The search covers 11 crystals that contain nickel, with a target net spin moment per atom of 0.561 μB and a tolerance of 0.050 μB. Calculations are made with PBE in SIESTA 5.4.2, one candidate at a time. From previous calculations, the mean nearest-neighbour distance is available for each candidate. These values are given below.

| candidate | mean nearest-neighbour distance (Å) |
|---|---|
| CoNi2Rh (C2/m) | 2.5218 |
| MnNi6Pd (P4/mmm) | 2.5307 |
| CoNiCu2 (P3m1) | 2.4854 |
| ZnNi2O4 (spinel) | 1.9681 |
| Co2NiPt3 (P-3m1) | 2.5913 |
| MnFeNi6 (P4/mmm) | 2.4977 |
| NiCuPt (P3m1) | 2.5541 |
| MnFeCo2Ni2Pd2 (Pmmm) | 2.5922 |
| Na2NiH4Se2O10 (P-1) | 1.5763 |
| NiO (R-3m) | 2.0970 |
| CoNiSi (half-Heusler) | 2.3256 |

In choosing among the candidates, use is made of the observation that, for crystals that contain nickel, a larger mean nearest-neighbour distance mostly goes with a larger net spin moment per atom. For CoNiSi, the first candidate, the net spin moment per atom comes out as 0.505 μB. This is too low, so a crystal with a larger mean nearest-neighbour distance is taken next: CoNiCu2, with 2.4854 Å. It gives 0.557 μB. This matches 0.561 μB within the tolerance, so the search is concluded with this crystal.